# Finding the strain along [110] under uniaxial stress that gives ZnTe (zinc blende) a target minimum direct gap

We look for the strain along [110] under uniaxial stress at which ZnTe (zinc blende) has a minimum direct gap of 0.948 eV, within 0.010 eV, using PBE calculations in VASP. Calculations are available only at the following settings: -4.5, -3, -1.5 and 0 %.

We start at 0 % and obtain 1.073 eV.
Starting at an extreme setting gave a value above the target. The remaining candidates therefore all lie on one side, and −1.5 % is tried next. The result is 1.035 eV.
The linear estimate from the last two runs is about −4.9 %. We take −4.5 %, the nearest setting available, and obtain 0.908 eV.
From the last two runs, a linear estimate gives about −3.6 %. The closest available setting, −3 %, yields 0.981 eV.
Neither −4.5 % nor −3 % gives a result within the tolerance, although the target of 0.948 eV falls between them and no setting lies in between. Of the two, −3 % comes closer, with 0.981 eV. A straight line through both results meets the target at roughly −3.7 %.